### Finding the biaxial strain in the (0001) plane at which Si3Sn (R3m) reaches a chosen density

Calculations with PET-OMAD-S in UPET are used to find out which biaxial strain in the (0001) plane brings the density of Si3Sn (R3m) to 3.58 g/cm³, to within 0.01 g/cm³. Calculations can only be carried out at the following settings: -1.5, -0.75, 0, +0.75 and +1.5 %.

The value at 0 %, the first setting tried, is 3.62 g/cm³.
Because stretching a crystal usually lowers its density, and the value at this point is too high, it makes sense to move to +0.75 %. This run gave 3.58 g/cm³.
The result is within the tolerance, so the search is complete after two runs.